## Selection of a crystal with a target mean nearest-neighbour distance from crystals of space group Imm2 that contain carbon

Among 12 crystals of space group Imm2 that contain carbon, the one with a mean nearest-neighbour distance of 1.85 Å, within 0.01 Å, is sought. The mean nearest-neighbour distance is calculated with SevenNet-l3i5 in SevenNet for one candidate at a time. Known values of the mean atomic mass for the candidates are collected in the table below.

```
candidate	mean atomic mass (u)
Si2GeSnC2	45
TiTaSiC3	49
SiC	20
ZrSi2Ge2C	51
TaNbCN	75
NaLiC2	13
TiTaVC3	53
Ti2WMoCN	67
MoSi2C3	31
TiTaNbC3	60
Si2C	23
Si3GeC2	30
```

For crystals of space group Imm2 that contain carbon, it is known from earlier results that a higher mean atomic mass is mostly accompanied by a larger mean nearest-neighbour distance. This trend is used to select the next candidate.

A first calculation is made for Si2C, yielding 2.00 Å. The last result exceeds the target. A candidate with a lower mean atomic mass is therefore calculated: NaLiC2 (13 u), which yields 1.85 Å. The search ends here, since this crystal reaches the target of 1.85 Å within the tolerance after two runs.